**Search for the biaxial strain in the (001) plane that gives HfO2 (P2_1/c) the wanted minimum direct gap**

Here the question is at what biaxial strain in the (001) plane the minimum direct gap of HfO2 (P2_1/c) comes to 4.692 eV within 0.007 eV, and it is answered by rSCAN calculations run in GPAW 26.7.0. Structural relaxation had been carried out separately with r2SCAN, prior to the calculations reported here. Runs are restricted to -2.25, -1.5, -0.75 and 0 %.

Starting at 0 %, the calculation yields 4.658 eV. The first run was made at one end of the available range, and its result was too low. Only settings on one side of it therefore remain, and the next run uses -1.5 %, which gives 4.731 eV. From a straight line through the two most recent results, the target should be met at roughly -0.70 %. At -0.75 %, the nearest available setting, the result is 4.690 eV. That is close enough to 4.692 eV, and the search concludes after three runs.